Using VASP 6.6.1 with r2SCAN, we search for the biaxial strain in the (0001) plane at which InAs (wurtzite) reaches a density of 5.573 g/cm³, within 0.006 g/cm³. Calculations are available only at the following settings: -0.5, 0, +0.5 and +1 %.

The search begins at 0 %, where the result is 5.530 g/cm³.

The value so far is too low. Since stretching a crystal usually lowers its density, the next setting should lie on the side this indicates, so we try -0.5 %. It gives 5.571 g/cm³. The result lies within the tolerance, so no further runs are needed.